Screening of crystals of three elements for a target value of volume per atom

Among 8 crystals of three elements, a crystal with a volume per atom of 9.3 Å³ ± 0.3 Å³ is sought. Candidates are calculated one after another using the unnamed plane-wave code at the r2SCAN level.

The mean atomic mass is known for all candidates, as shown in the table.

| candidate | structure | mean atomic mass (u) |
|---|---|---|
| In3Sb2P | I-4m2 | 103.16 |
| Ti2NiMo | Heusler | 62.59 |
| ZrGeN2 | P4/mmm | 47.97 |
| GaBP2 | Cm | 35.62 |
| TiPbN2 | P-6m2 | 70.77 |
| CoNi2B3 | C2/m | 34.79 |
| NbAlMo | P3m1 | 71.95 |
| V6BC3 | Amm2 | 35.25 |

The choice of candidates is guided by earlier results for crystals of three elements, in which a higher mean atomic mass mostly goes with a larger volume per atom. The search begins with CoNi2B3, giving 7.8 Å³. As the last result is too low, GaBP2, with a higher mean atomic mass (35.62 u), was calculated next and gave 15.5 Å³. Since the value was above the target, V6BC3 was tried next, with a lower mean atomic mass of 35.25 u. The result was 9.3 Å³. The value falls within the tolerance, so the search was stopped at this crystal.